## A survey of crystals that contain strontium in pursuit of a target effective electron mass

The task is to find, among 12 crystals that contain strontium, one whose effective electron mass equals 0.171 mₑ to within 0.030 mₑ. Candidates are calculated one after another with r2SCAN, using VASP. Each candidate's band gap is known from earlier work of this kind and is shown in the following table.

| candidate | structure | band gap (eV) |
|---|---|---|
| CsSrH3 | cubic perovskite | 3.25 |
| Sr3HfPb2O9 | Cmmm | 1.10 |
| BaSrZrGeO6 | F-43m | 4.70 |
| Sr3GeSe4 | Pm-3m | 1.19 |
| SrCaC2O6 | Pmc2_1 | 5.47 |
| Sr3SeS2 | P-3m1 | 2.72 |
| SrSn3Te4 | Pm-3m | 0.36 |
| Sr6GeO8 | Fm-3m | 2.04 |
| SrP2C | R-3m | 1.17 |
| BaSrHfGeO6 | F-43m | 4.93 |
| SrTa2Bi2O9 | I4/mmm | 2.67 |
| SrCaZrTiO6 | F-43m | 2.94 |

For crystals that contain strontium, earlier work suggests a general tendency: where the band gap is larger, the effective electron mass is mostly larger as well. The search makes use of this. The first calculation, for CsSrH3, yields 0.465 mₑ. Too high, then. Moving to a smaller band gap leads to Sr3GeSe4 (1.19 eV), for which the calculation returns 0.164 mₑ. With this value close to 0.171 mₑ, the search has found its crystal after two runs.